### Selection from crystals of space group C2/m by formation energy

The question was which of 12 crystals of space group C2/m has a formation energy of -0.74 eV/atom, within 0.10 eV/atom. The formation energy was calculated with MACE-MPA-0 in MACE 0.3.16, for one candidate at a time.

For each candidate the mean nearest-neighbour distance was known beforehand from earlier calculations, as shown in the following table.

| candidate | mean nearest-neighbour distance (Å) |
|---|---|
| TiZnTl2S4 | 2.58 |
| Sr2Sb2S3O2 | 2.35 |
| Bi4TeSeO4 | 2.54 |
| Co2NiSn2S2 | 2.32 |
| Zr2HfMoS8 | 2.50 |
| HfO2 | 2.00 |
| Ti2Mo5 | 2.71 |
| Ti5Te8 | 2.77 |
| FeCoPt | 2.61 |
| ZrHfTi2O8 | 2.00 |
| KNbO3 | 2.13 |
| La2ScAlO6 | 2.04 |

The candidates were chosen with the help of earlier results for crystals of space group C2/m, in which a larger mean nearest-neighbour distance mostly goes together with a higher formation energy. The search was started with Ti2Mo5, which gave -0.12 eV/atom. Too high a result was obtained, and the next candidate, TiZnTl2S4, was picked for its smaller mean nearest-neighbour distance of 2.58 Å. Its result is -0.74 eV/atom. This lies within the tolerance, and the search was stopped after two runs, with this crystal as the result.